Finding the biaxial strain in the (001) plane that gives AlGaCu2S4 (I-4) the maximum zone-centre phonon frequency without LO shift we want

We now use the unnamed code and PBE to find out at what biaxial strain in the (001) plane the maximum zone-centre phonon frequency without LO shift of AlGaCu2S4 (I-4) comes to 416 cm⁻¹, allowing a tolerance of 1 cm⁻¹. You cannot pick any setting you like, though. A run can be carried out at -3, -2, -1 and 0 % only.

The first run, at −2 %, gives 429 cm⁻¹. That is too high, and a single run cannot tell us which way to go, so we make a second run at −1 %. It gives 422 cm⁻¹. If we draw a straight line through the last two results, it meets the target at roughly −0.1 %. We therefore run at 0 %, the closest available setting, and get 416 cm⁻¹. This lies within the tolerance, so the search is finished after three runs.